On the share of Bi replaced by Sn needed for a given lattice parameter a in PdBi2 (C2/m)

For PdBi2 (C2/m), the aim is a lattice parameter a of 12.872 Å, within 0.008 Å, and the share of Bi replaced by Sn needed for it is sought through calculations with SevenNet-l3i5 in SevenNet. Runs could be performed at 0, 4.17, 6.25 and 12.5 % and at no other settings.

To begin with, a run at 12.5 % gives 12.754 Å. With the first run placed at the extreme end of the range and its result too low, the search could only move in one direction. 6.25 % was therefore tried next, giving 12.841 Å. Drawing a straight line through the last two results puts the target near 4.0 %, so the next run is at 4.17 %, the closest setting available. It gives 12.872 Å. Since this is within the tolerance of the target value, the search was complete after three runs.